Among 8 crystals of space group Fm-3m, we search for one with an elastic constant C11 of 84.9 GPa within 2.0 GPa, calculating each candidate separately with PBEsol in GPAW 26.7.0. For each candidate, the mean nearest-neighbour distance was already available from earlier calculations:

<table>
<tr><th>candidate</th><th>mean nearest-neighbour distance (Å)</th></tr>
<tr><td>Li8I7Cl</td><td>2.87</td></tr>
<tr><td>Rb2NaInF6</td><td>2.29</td></tr>
<tr><td>Cs2NaInF6</td><td>2.33</td></tr>
<tr><td>K2NaScF6</td><td>2.22</td></tr>
<tr><td>Sr2SnPbO6</td><td>2.21</td></tr>
<tr><td>Cs2GaAgF6</td><td>2.23</td></tr>
<tr><td>K2NaInF6</td><td>2.28</td></tr>
<tr><td>Rb2SnCl6</td><td>2.69</td></tr>
</table>

The choice was guided by earlier results for crystals of space group Fm-3m, among which those with a larger mean nearest-neighbour distance mostly have a lower elastic constant C11.

Cs2GaAgF6 is calculated first, with a result of 69.7 GPa. This is too low, so a crystal with a smaller mean nearest-neighbour distance is next: Sr2SnPbO6, whose mean nearest-neighbour distance is 2.21 Å. It gives 275.6 GPa. Too high, so a crystal with a larger mean nearest-neighbour distance is tried: K2NaScF6, at 2.22 Å, which gives 94.1 GPa. From the results so far and the rule that guided the search, the wanted crystal should have a mean nearest-neighbour distance between 2.22 Å and 2.23 Å. None of the untried candidates lies in this range. The closest result was that of K2NaScF6, with 94.1 GPa.